The question here is at which pressure the mean nearest-neighbour distance of Al5GaAs3P3 (P3m1) reaches 2.3780 Å, within 0.0020 Å. Calculations with PBEsol in Quantum ESPRESSO are used to answer it. Only the settings 0, 1, 2 and 4 GPa were available for the runs.

A first run is made at 2 GPa and gives 2.3743 Å. It is known that pressure usually brings the atoms closer together. With the present value too low, the next run therefore uses 0 GPa, which yields 2.3934 Å. Since the results at 0 GPa and 2 GPa bracket the target, 1 GPa is tried next and gives 2.3837 Å. No setting reaches the target. The neighbouring settings 1 GPa and 2 GPa give results on either side of 2.3780 Å, but neither lies within the tolerance. The closer of the two is 2 GPa, with 2.3743 Å. A straight line between the two results reaches the target at about 1.6 GPa.